Workflow record: pressure of Pt (fcc) controlled by biaxial strain in the plane normal to [111]

At which biaxial strain in the plane normal to [111] would the pressure of Pt (fcc) come to -3.2 GPa, within 0.2 GPa? This was determined by r2SCAN calculations in the unnamed plane-wave code. Only the settings +0.42, +1.25, +1.67, +2.08 and +2.5 % were available for the runs.

A first calculation was made at +1.25 %. The result was -2.4 GPa.

At this point the result was too high. It is known that stretching a crystal lowers the pressure in it. The search therefore moved to +1.67 %, which gave -3.2 GPa. This was within the tolerance of the target, and the search ended after two runs.